**Matching a set value of effective hole mass in a screen of crystals that contain titanium**

The question addressed was which of 9 crystals that contain titanium attains an effective hole mass of 0.77 mₑ, within 0.04 mₑ. The effective hole mass was calculated successively for single candidates, using r2SCAN+rVV10 with the unnamed plane-wave code. Structural relaxation had been performed with PBEsol before the calculations reported here. The table below gives the minimum direct gap of each candidate, as obtained in earlier calculations.

| candidate | structure | minimum direct gap (eV) |
|---|---|---|
| Zr2TiSn3O9 | Amm2 | 2.57 |
| Zr2Hf2TiO10 | R-3m | 2.48 |
| Sr3Zr2TiO9 | Cmmm | 3.34 |
| HfTiSi4N8 | Pm | 2.56 |
| Zr2TiPb3O9 | Amm2 | 3.26 |
| ZrTi3O8 | Pmm2 | 3.40 |
| Ti2SnPbO6 | P4/mmm | 1.48 |
| Zr2TiGe3O9 | Amm2 | 2.99 |
| Sr2TiGeO6 | P-3m1 | 2.91 |

For crystals that contain titanium, it was found earlier that the effective hole mass is mostly larger where the minimum direct gap is larger. This trend is used in selecting candidates.

The search was started with Zr2TiSn3O9. Its effective hole mass was found to be 0.53 mₑ. The value falls short of the target. Accordingly, Zr2TiGe3O9, whose minimum direct gap is larger at 2.99 eV, was calculated next and yielded 0.76 mₑ. The target of 0.77 mₑ is thus met within the tolerance, and the search is concluded after two runs.